We're looking through 9 crystals that contain copper for a Young's modulus of 36.7 GPa, with a tolerance of 3.0 GPa. The Young's modulus of each candidate is calculated with vdW-DF-cx in SIESTA 5.4.2 as we go.

We can write down the formation energy for each candidate, since earlier calculations already give it:

```
candidate   structure  formation energy (eV/atom)
Ba2CuO2F         R-3m                       -2.54
LuTlCu2       Heusler                       -0.15
Al3CuP2Te2      P-4m2                       -0.39
Zn2NiCu          Pmmm                       -0.21
LiLuCu2       Heusler                       -0.03
Al3CuP2Se2      P-4m2                       -0.58
CuIr          WC type                        0.15
TiZnCu2S4       I-42m                       -0.91
Cu2ZnSnS4       I-42m                       -0.59
```

Earlier results for crystals that contain copper show that those with a higher formation energy mostly have a higher Young's modulus, so we use that to choose.

The search opens with CuIr, with a Young's modulus of 244.2 GPa. The value is too high. A crystal with a lower formation energy is taken next, Ba2CuO2F (-2.54 eV/atom), and gives 35.4 GPa. This is the crystal that meets 36.7 GPa, and we stop.